The task is to find which of 12 crystals that contain gadolinium has a bulk modulus of 59 GPa, to within 5 GPa. Calculations with PBEsol in the unnamed code give the bulk modulus of one candidate at a time. Previous calculations fix the volume per atom of every candidate. The table below gathers these results.

| candidate | structure | volume per atom (Å³) |
|---|---|---|
| GdGa3O6 | C2/m | 12.5 |
| GdGaO3 | R3c | 11.2 |
| GdY3Sc4O12 | Pm | 12.1 |
| Gd2C | R-3m | 22.7 |
| Ce2GdO3 | P-3m1 | 14.6 |
| GdBi | rock salt | 31.2 |
| Gd3GaO6 | R3 | 13.3 |
| Gd3YSc4O12 | Pm | 12.2 |
| Gd2O3 | P-4m2 | 15.9 |
| GdYSc2O6 | Pmn2_1 | 12.2 |
| GdIn3 | Cu3Au type | 24.1 |
| GdYN2 | P-6m2 | 17.1 |

For crystals that contain gadolinium, earlier results link a larger volume per atom to a lower bulk modulus in most cases, and the search relies on this link.

We begin with GdYN2 and obtain 134 GPa.

To bring the result down, the next candidate is GdIn3, whose volume per atom of 24.1 Å³ is larger. It gives 61 GPa.

This crystal fits the target of 59 GPa, and the search concludes after two runs in total.